Selection by Young's modulus within crystals of space group P3m1 that contain nitrogen

Which of 10 crystals of space group P3m1 that contain nitrogen has a Young's modulus of 230.8 GPa, to within 10.0 GPa? To answer this, candidates are calculated one after another with PET-OMat-S, using UPET 0.3.1.

The table below records the volume per atom of the candidates, taken from earlier calculations.

\begin{tabular}{lr}
\hline
candidate & volume per atom (Å³) \\
\hline
TiNb2MoN4 & 10.52 \\
TiTa2WC2N2 & 10.89 \\
ZrHfTaN3 & 11.49 \\
GaAlN2 & 11.19 \\
HgSnN2 & 16.96 \\
Sc3Ga5N8 & 12.87 \\
GaBN2 & 8.81 \\
TiVCrN3 & 9.02 \\
TiNbVN3 & 9.86 \\
AlGa2P2N & 17.63 \\
\hline
\end{tabular}

For crystals of space group P3m1 that contain nitrogen, a larger volume per atom has mostly been accompanied by a lower Young's modulus in earlier results. This relation is used to direct the search.

The search started from TiTa2WC2N2, for which the calculated Young's modulus is 393.3 GPa.

As the value is too high, the search moved to a larger volume per atom, taking HgSnN2 (16.96 Å³). The outcome was 91.3 GPa.

The result lies below the target. Accordingly, ZrHfTaN3 was selected, whose volume per atom of 11.49 Å³ is smaller. Its calculation yielded 304.6 GPa.

A linear estimate from the last two results suggests a volume per atom of roughly 13.38 Å³. The closest remaining candidate is Sc3Ga5N8, with 12.87 Å³, whose calculation yielded 175.1 GPa.

The search now ends without a result. According to the results so far and the rule that directed the search, a volume per atom between 11.49 Å³ and 12.87 Å³ would be needed. None of the candidates not yet tried has a value in that range. The closest result belongs to Sc3Ga5N8, with 175.1 GPa.